To find the thickness of a film with (11-20) faces at which the surface energy of AlB2 (P6/mmm) comes to 2.041 J/m² (within 0.005 J/m²), I did a series of PET-OMat-S calculations with UPET. The setup allows runs at 4.5, 6, 7.5 and 9 Å, but not at any other setting.

The first run, at 7.5 Å, gave 2.061 J/m². Since the value was too high and a single run gives no direction, I tried 4.5 Å next and got 2.134 J/m². The step moved away from the target, so the next run was at 9 Å, on the other side, giving 2.039 J/m². That was close enough, so the search ended after three runs.